**Selection of crystals that contain strontium by elastic constant C13**

The search seeks, among 11 crystals that contain strontium, one with an elastic constant C13 of 102.37 GPa to within 3.00 GPa, calculating each candidate in turn with MACE-MPA-0 in MACE 0.3.16.

The volume per atom of each candidate, known from earlier calculations, is listed below.

| candidate | structure | volume per atom (Å³) |
|---|---|---|
| SrTaNiAs2 | I-4m2 | 21.3 |
| Sr2LaIrO6 | R-3 | 15.2 |
| SrSnO2 | R3m | 19.2 |
| SrSi2Sn2 | P-3m1 | 26.7 |
| SrHfO2 | R3m | 17.9 |
| SrCaCd2O4 | P4/mmm | 15.4 |
| Sr2TiRuO6 | I4/m | 12.5 |
| SrTiNiAs2 | I-4m2 | 20.6 |
| Sr3HfSnO7 | I4mm | 14.8 |
| Ba2SrHf3O9 | P4/mmm | 14.6 |
| Sr2NbGaO6 | P4/mmm | 13.0 |

Among crystals that contain strontium, a larger volume per atom has mostly gone with a lower elastic constant C13 in earlier results. The choice of candidates follows this rule. For Sr3HfSnO7, the first candidate, the elastic constant C13 comes out as 76.30 GPa. Too low, so the search turns to a smaller volume per atom, choosing Sr2TiRuO6 (12.5 Å³), which gives 117.49 GPa. A straight line through the last two results puts the target at a volume per atom of about 13.3 Å³. Of those left, Sr2NbGaO6 comes nearest (13.0 Å³) and gives 88.57 GPa. The results so far and the search rule place the sought crystal at a volume per atom between 12.5 Å³ and 13.0 Å³, but none of the remaining candidates falls in this range. The closest result, 88.57 GPa, was obtained for Sr2NbGaO6.